The task here is to find the pressure that brings the lattice parameter a of PrO2 (fluorite) to 5.2878 Å, with a tolerance of 0.0050 Å. The answer comes from calculations with PBEsol using VASP 6.6.1. Calculations are available only at the following settings: 0, 4, 8 and 12 GPa.

The search begins at 0 GPa, where the result is 5.3566 Å. The value so far is too high. Since pressure usually shortens the lattice parameters, the next setting should lie on the side this indicates, so we try 4 GPa. It gives 5.3201 Å. If we draw a straight line through the last two results, it meets the target near 7.5 GPa. We run at 8 GPa, the closest setting available, and obtain 5.2867 Å. With this, the target of 5.2878 Å is met within the tolerance, and the search is complete.